We seek the pressure at which the density of Hf3Ti5Si8 (Pmm2) reaches 7.4 g/cm³ within 0.1 g/cm³, using calculations with LDA in SIESTA. Runs exist for 0, 5, 10 and 20 GPa and for no other setting.

A first run at 5 GPa gives 7.1 g/cm³.

The current value is too low, and pressure raises the density. Accordingly, 20 GPa is tried next and yields 7.8 g/cm³.

A linear estimate from the last two runs puts the target at about 11.4 GPa. The nearest setting available is 10 GPa, which gives 7.4 g/cm³.

The result matches the target of 7.4 g/cm³ within tolerance, and no further runs are needed.